We have 12 crystals that contain sulfur and want the one whose volume per atom is 10.862 Å³, within 0.800 Å³. Each candidate gets its own rVV10 calculation in the unnamed code, one after another.

For every candidate the mean atomic mass is already known, and here it is:

```
candidate          mean atomic mass (u)
H3C4S (P2_1/c)                    10.39
GeSb2Te3S (Cm)                   104.43
Ga2SeS2 (P-3m1)                   56.51
WSnTeS3 (P2_1/m)                  87.72
Bi4Te2Se3S (Pm)                  136.01
H3C4S2NO (P-1)                    13.20
H27C17S (P-1)                      5.85
GaTlSeS (P-6m2)                   96.28
Hf3SnS8 (P-3m1)                   75.89
NbFeSe2S2 (P-6m2)                 61.80
TaWMoS6 (Cm)                      72.57
TaMoTe2S2 (P3m1)                  99.37
```

For crystals that contain sulfur, earlier results show that the mean atomic mass and the volume per atom mostly rise together, with a higher mean atomic mass going along with a larger volume per atom, and that guides the search.

The first candidate is GaTlSeS, with a volume per atom of 27.163 Å³. We're above the target, so we pick H27C17S, whose mean atomic mass of 5.85 u is lower. That gives 8.011 Å³. Drawing a straight line through the last two points, the target should sit near a mean atomic mass of 19.31 u. The closest remaining candidate is H3C4S2NO, at 13.20 u, which gives 12.165 Å³. The value lies above the target. A crystal with a lower mean atomic mass should help, so H3C4S (10.39 u) is next, giving 11.419 Å³. That settles it: this crystal is the one we were looking for.